Choosing pressure to set the density of NbBiO4 (Cmmm)

At which pressure does the density of NbBiO4 (Cmmm) reach 7.64 g/cm³, within 0.03 g/cm³? I answer this with MACE-MPA-0+D3(BJ) calculations in MACE 0.3.16. The settings I can compute are limited to 0, 4, 8, 12 and 16 GPa.

Run one, at 0 GPa: 7.00 g/cm³.

So far the result is too low. Because pressure raises the density, the next run used 4 GPa. It gives 7.17 g/cm³.

From a straight line through the last two points, the target lies at roughly 15.1 GPa. I use 16 GPa and get 7.63 g/cm³.

It matches the target of 7.64 g/cm³ within the tolerance. Search complete.